Finding the uniaxial strain along z that gives WS2 (P6_3/mmc) a chosen band gap

Which uniaxial strain along z yields a band gap of 0.78 eV (within 0.01 eV) for WS2 (P6_3/mmc)? We answer with PBE+D3(BJ) calculations in the unnamed plane-wave code. Only -3, -2.4, -1.8, -1.2, -0.6 and 0 % are available as settings for the runs.

We start at 0 % and obtain 0.88 eV. The run at the extreme setting returns a value above the target. This leaves settings on one side only, and the next candidate there is −0.6 %. It yields 0.85 eV. A linear estimate puts the target at about −2.00 %. The closest available setting is −1.8 %, which yields 0.78 eV. That is close enough to the target 0.78 eV, and the search ends. It takes three runs in total.